Screening crystals of space group R3m that contain nitrogen for a wanted formation energy

Using the unnamed code with PBE, candidates among 11 crystals of space group R3m that contain nitrogen are calculated one by one until one has a formation energy of -0.2796 eV/atom, within 0.0600 eV/atom.

Known volume per atom values for the candidates, from earlier calculations:

| candidate | volume per atom (Å³) |
|---|---|
| Sc3AlGaN5 | 10.529 |
| ZrTa2Nb2N5 | 11.035 |
| Ga2In3N5 | 14.335 |
| ZrTi4V2N7 | 9.684 |
| Al4SbAs2N | 21.498 |
| Ga7Sb6N | 27.485 |
| Al2Ga3AsN4 | 13.553 |
| YSc2InN4 | 12.671 |
| SrCaNCl | 21.340 |
| YSc2AlN4 | 11.530 |
| YSc2GaN4 | 11.841 |

Guide for the choice: in earlier results for crystals of space group R3m that contain nitrogen, volume per atom and formation energy mostly rise together.

The first calculation, for Ga7Sb6N, gives 0.0099 eV/atom. To bring the value down, Al4SbAs2N is chosen (volume per atom 21.498 Å³, smaller). Result: -0.2482 eV/atom. Close enough to -0.2796 eV/atom, so this crystal is the answer. Stopped after two runs.